# Choice of a crystal among crystals that contain nickel by bulk modulus

The task is to find, among 12 crystals that contain nickel, one with a bulk modulus of 139.81 GPa within 3.00 GPa. Candidates are calculated one by one with MACE-MPA-0 in MACE.

Earlier calculations give the volume per atom of each candidate:

```
candidate   structure  volume per atom (Å³)
TiNiSiGe           Pm                14.342
Al4Ni3Cu        Im-3m                12.238
Fe3Co2Ni7        Pmm2                11.193
Zr2V3Ni          R-3m                16.067
InNiSn2         P-6m2                23.000
Ni2CuSn          Ama2                13.357
Al4NiPtRu2     P4/mmm                13.434
NiPd3Ge4           Cc                15.825
Fe3Ni2Pt         Pmma                12.350
LaNiPd4          Cmmm                18.172
Al5NiCu4           Cm                13.758
FeCoNi           I4mm                11.282
```

For crystals that contain nickel, earlier results link a larger volume per atom to a lower bulk modulus in most cases. The choice of the next candidate follows this trend.

For the first candidate, NiPd3Ge4, the bulk modulus comes out as 115.75 GPa. This is too low, so the next candidate has a smaller volume per atom: Al5NiCu4, at 13.758 Å³. It gives 120.83 GPa. The result is too low. A crystal with a smaller volume per atom follows, Fe3Ni2Pt at 12.350 Å³, and gives 184.58 GPa. Drawing a straight line through the last two results gives a volume per atom of about 13.339 Å³. Ni2CuSn, with 13.357 Å³, lies nearest and yields 139.62 GPa. The result lies within the tolerance, so this crystal is the one sought. The search took four runs.